Which of 12 crystals that contain tungsten has a formation energy of -0.3917 eV/atom within 0.0200 eV/atom? To answer this, candidates were calculated one after another using r2SCAN+D3(BJ) as implemented in VASP. The following table gives the known mean atomic mass for every candidate.

```
candidate     structure  mean atomic mass (u)
W3MoTe4Se4           Cm                122.81
W3MoTeSe3S4          Pm                 95.02
TiW3SeS7           P3m1                 75.23
WMoSe2S2          P-6m2                 83.64
ReWSe2S2           P3m1                 98.69
Nb2W2TeSe2S5         Pm                 83.28
NbWTe2S2             Cm                 99.34
WTeS              P-6m2                114.50
Ta2W2Se7S            Pm                109.54
Ti2W2Te3S5           Cm                 83.88
TaWSe2S2          P-6m2                 97.81
WMo3Se2S6            Pm                 68.50
```

The choice of the next candidate draws on earlier results for crystals that contain tungsten, in which a higher mean atomic mass was mostly accompanied by a higher formation energy.

The first candidate is Ti2W2Te3S5, for which the formation energy comes out at -0.8357 eV/atom.

Since the result is too low, a candidate with a higher mean atomic mass was selected, namely WTeS (114.50 u), which gives -0.4451 eV/atom.

A straight line through the last two results puts the target at a mean atomic mass of about 118.69 u. Of the remaining candidates, W3MoTe4Se4 comes closest (122.81 u), and it gives -0.3798 eV/atom.

The search thus ends with this crystal, whose value agrees with the target of -0.3917 eV/atom within the tolerance.